Finding a target maximum zone-centre phonon frequency without LO shift within crystals of space group R3m

Task: among 14 crystals of space group R3m, find one with a maximum zone-centre phonon frequency without LO shift of 846.8 cm⁻¹, within 20.0 cm⁻¹. The maximum zone-centre phonon frequency without LO shift is calculated one candidate at a time with PBEsol in VASP.

For each candidate, earlier calculations have already given the volume per atom:

```
candidate    volume per atom (Å³)
In4Sb2AsP                   30.64
CsKNb2O6                    13.76
In4AsP2N                    23.43
YGaN2                       14.59
NbAg3Te3Se                  30.25
Ga2AsP                      21.34
Cu3TeS3Cl                   19.38
AlB4As2P3                   13.98
Al2Ga3SbAs4                 23.94
ZnBe3Se2S2                  16.83
Ga3AlN4                     11.14
Al3In2As5                   24.94
AlGaIn2Sb4                  31.76
LiAlS2                      19.46
```

For crystals of space group R3m, a larger volume per atom has mostly come with a lower maximum zone-centre phonon frequency without LO shift in earlier results, and the choice uses this. The first candidate is LiAlS2. Its maximum zone-centre phonon frequency without LO shift comes out as 564.5 cm⁻¹. To bring the value up, the next candidate has a smaller volume per atom: CsKNb2O6 (13.76 Å³). It returns 842.5 cm⁻¹. With this result, the crystal sought is identified.